The target is a density of 3.14 g/cm³ for Al2AsP (Pm), to within 0.02 g/cm³. Runs with PBE in VASP at different values of the share of As replaced by Sb are used to locate it. The calculations are restricted to the following settings: 0, 33.3, 66.7 and 100 %.

The initial setting is 66.7 %, and it gives 3.29 g/cm³. This is too high, and a single run does not show which way to go. A second run at 0 % gives 3.00 g/cm³.

Drawing a straight line through the two most recent points gives roughly 32 % for the target. The closest setting we can use is 33.3 %, and it yields 3.15 g/cm³. This lies within the tolerance, which completes the search.